### Searching crystals of space group C2/m for a chosen mean nearest-neighbour distance

A mean nearest-neighbour distance of 2.882 Å, within 0.030 Å, is wanted from one of 11 crystals of space group C2/m. Calculations with GFN1-xTB in tblite 0.8.0 test the candidates one after another.

The table gives the known mean atomic mass of each candidate.

| candidate | mean atomic mass (u) |
|---|---|
| NaAg4Br5 | 85 |
| SiGe2Sn | 73 |
| Si3Sn | 51 |
| Ti5VC6 | 30 |
| Ti5CN4 | 31 |
| SiGe4 | 64 |
| SiGe | 50 |
| ZnGa4CdO8 | 42 |
| Ti2NbMoS8 | 45 |
| NaAg4I5 | 109 |
| LiAg3Br4 | 81 |

Earlier results on crystals of space group C2/m show mean atomic mass and mean nearest-neighbour distance rising together in most cases. So a higher mean atomic mass points to a larger mean nearest-neighbour distance.

The first candidate is Ti5CN4. Its mean nearest-neighbour distance comes out as 2.076 Å. This lies below the target. We move to a higher mean atomic mass and pick NaAg4Br5 (85 u). It gives 2.861 Å. So this crystal is the one. The search took two runs.